# Screening films that contain indium by ionisation energy

This section searches 8 films that contain indium for an ionisation energy of 6.28 eV within 0.02 eV. Each candidate is calculated in turn with LDA in SIESTA. We use crystal structures that were relaxed beforehand with r2SCAN.

Earlier calculations give the band gap of each candidate, as the following table lists.

```
candidate          crystal structure    film  band gap (eV)
AlGa4InN6(010)                    Cm   9.8 Å          1.819
GaIn2AsP2(010)                    Cc  18.5 Å          0.902
Ga2InSb3(100)                  I-4m2   4.4 Å          0.790
In2SbAs(11-20)                  P3m1   6.7 Å          0.735
Ga2InB2Sb5(11-20)                R3m   4.1 Å          1.131
Al2GaInN4(100)                   I-4   4.5 Å          0.894
Ga2In3As5(11-20)                 R3m   4.2 Å          1.603
In2AsP(11-20)                    R3m   6.3 Å          0.555
```

For films that contain indium, earlier results link a larger band gap to a mostly higher ionisation energy, and the search relies on this link. For the first candidate, Al2GaInN4(100), the calculation yields 4.66 eV. The value falls short of the target, so we move to AlGa4InN6(010), whose band gap of 1.819 eV is larger. It gives 6.27 eV. The result for AlGa4InN6(010), 6.27 eV, satisfies the target of 6.28 eV, so the search stops after two runs.